We want to find the biaxial strain in the (010) plane at which CoNiSi2 (Pmc2_1) has a density of 6.135 g/cm³, to within 0.010 g/cm³. The calculations are done with PET-OMAD-S in UPET 0.3.1. In this protocol, the allowed settings are fixed to -1.5, 0, +1.5 and +3 %. Intermediate settings cannot be run.

The starting point is 0 %, with a result of 6.230 g/cm³. Known from physics: stretching a crystal usually lowers its density. With the current value too high, the search moves to +3 % and obtains 6.049 g/cm³. A straight line through the two latest points gives about +1.6 %. We run the nearest available setting, +1.5 %, and get 6.136 g/cm³. With this, the target of 6.135 g/cm³ is met within the tolerance, and the search stops.